The question is which pressure brings the density of CO2 (P6_222) to 3.11 g/cm³ within 0.01 g/cm³. It is answered by runs with AM05 in VASP. Runs are possible only at 0, 3, 6, 9 and 12 GPa.

The first run is at 0 GPa and gives 3.00 g/cm³.

So far the value is too low. It is known that pressure raises the density. This points to 6 GPa as the next setting. The result is 3.07 g/cm³.

By a straight line through the last two results, the target lies at about 9.4 GPa. The nearest setting available is 9 GPa. There the result is 3.11 g/cm³.

This matches the target of 3.11 g/cm³ within the tolerance. The search stops here.